The aim is to find the strain along [100] under uniaxial stress that brings the band gap of Tl2BiSbTe4 (C2/m) to 0.224 eV within 0.004 eV. We calculate this with PBE in GPAW. We compute this quantity only at -0.75, 0, +0.75 and +1.5 %.

The first run, at 0 %, gives 0.254 eV. Being too high, this result needs a second run to indicate the direction. At −0.75 %, we obtain 0.225 eV. This result lies within the tolerance, and the search ends.